Which pressure gives RbCl (rock salt) the right minimum direct gap

We want to find the pressure at which RbCl (rock salt) has a minimum direct gap of 5.652 eV, give or take 0.010 eV. To get there, we run r2SCAN in VASP. The runs are limited to 0, 0.5, 1 and 1.5 GPa, with nothing in between.

The first run, at 0 GPa, gives 5.557 eV. Here the first run already used the outermost setting and landed too low. With only one side left to try, we take 0.5 GPa, and the result is 5.646 eV. This result meets the target within the tolerance, and with two runs made, we're finished.